# Minimum direct gap of Ta3VO10 (Amm2) as a function of biaxial strain in the (100) plane

For Ta3VO10 (Amm2), the minimum direct gap is to be brought to 1.841 eV, within 0.010 eV, by choice of biaxial strain in the (100) plane. Each run is a calculation with PBE in GPAW. Only the following settings are available for calculation: 0, +0.75, +1.5 and +2.25 %.

A first calculation at 0 % returns 1.928 eV.
The first run, made at the end of the available range, gave too high a value. This leaves the settings on one side only. Of these, +0.75 % is next, and it yields 1.848 eV.
The tolerance is met, so no further run is needed.